Locating a crystal with a set Debye temperature among crystals of space group P6_3/mmc

Which of 11 crystals of space group P6_3/mmc has a Debye temperature of 634.33 K, within 20.00 K? Candidates are run in turn with PET-OMat-S in UPET 0.3.1. The known mean atomic mass of each candidate is listed below.

```
candidate  mean atomic mass (u)
MgVAs2                       56
Hf4GaN3                     103
CrMoC2                       43
MgVP2                        34
CaMg2                        30
GdAlCu                       83
Ti4CrN3                      36
MgVN2                        26
Nb2AlN                       57
Pt2Bi3                      203
Zr3CN2                       52
```

In earlier results for crystals of space group P6_3/mmc, mean atomic masses and Debye temperatures mostly moved in opposite directions: a higher mean atomic mass, a lower Debye temperature. This trend guides the selection here.

Starting with MgVN2, the calculated Debye temperature is 861.27 K. This is too high, so a crystal with a higher mean atomic mass is next: GdAlCu, with 83 u. It gives 264.17 K. Linear estimate from the last two points: mean atomic mass about 48 u. The closest remaining candidate is Zr3CN2, at 52 u, which yields 640.05 K. This crystal meets the target, and no further candidates need to be checked.